I looked for the share of Si replaced by C at which the longitudinal speed of sound of Si (diamond) comes to 12.5 km/s, within 0.4 km/s, using PET-OMat-S in UPET 0.3.1. We can only run the calculations at 0, 37.5, 62.5, 75 and 100 %.

Starting at 100 % gives 17.6 km/s.

With the first run at the limit of the range giving a value that was too high, every remaining setting lies on one side of it. Next in line was 62.5 %, which gave 12.5 km/s.

This lies within the tolerance of the target, which ends the search.